Screening crystals of space group Cm by band gap

The target is a band gap of 2.262 eV, with a tolerance of 0.090 eV. There are 10 crystals of space group Cm to choose from. Each band gap comes from an LDA calculation in GPAW. Before these calculations, all structures had been relaxed with PBE.

The mean atomic mass is already known for each candidate. It is listed below.

| candidate | mean atomic mass (u) |
|---|---|
| TaNbSe5 | 96 |
| Ga4B3P7 | 38 |
| Al2Ga2AsP3 | 45 |
| Zn2Hg3Te4Se | 132 |
| Ga5InP6 | 54 |
| HfTi3O8 | 38 |
| Zn4B3SbO10 | 32 |
| YAl4GaN6 | 29 |
| W5Mo3N8 | 82 |
| AlGa3Bi3P | 112 |

The choice of candidate relies on earlier results for crystals of space group Cm. In those results, the band gap is mostly smaller where the mean atomic mass is higher. Candidate one is TaNbSe5. Its calculated band gap is 0.436 eV. This lies below the target. Next is Zn4B3SbO10, whose mean atomic mass is lower, at 32 u. Its result is 2.178 eV. This crystal reaches 2.262 eV within the tolerance. The search stops here.